# Finding the pressure at which BaHfTi2O7 (Imma) reaches a target lattice parameter c

This section seeks the pressure that brings the lattice parameter c of BaHfTi2O7 (Imma) to 10.269 Å, within 0.010 Å. The calculations are done with PBEsol in the unnamed code. Only the settings 0, 4, 8, 12 and 16 GPa were available for the runs.

A first run is made at 0 GPa and gives 10.550 Å. It is known that pressure usually shortens the lattice parameters. With the present value too high, the next run therefore uses 4 GPa, which yields 10.458 Å.

The last two runs, joined by a straight line, place the target at about 12.2 GPa. At 12 GPa, the nearest setting to that, the result is 10.305 Å. Still short of the target after a step in the right direction, the search goes on to 16 GPa. The result is 10.241 Å. The search ends without a match. Between 12 GPa and 16 GPa, which are neighbours among the available settings, the result passes the target of 10.269 Å, yet both values stay outside the tolerance. Of the two, 16 GPa comes closest, at 10.241 Å, and linear interpolation places the target near 14.2 GPa.

Gathered here, in order of execution, are all the runs discussed in the preceding paragraphs.

```
pressure (GPa),c (Å)
0,10.550
4,10.458
12,10.305
16,10.241
```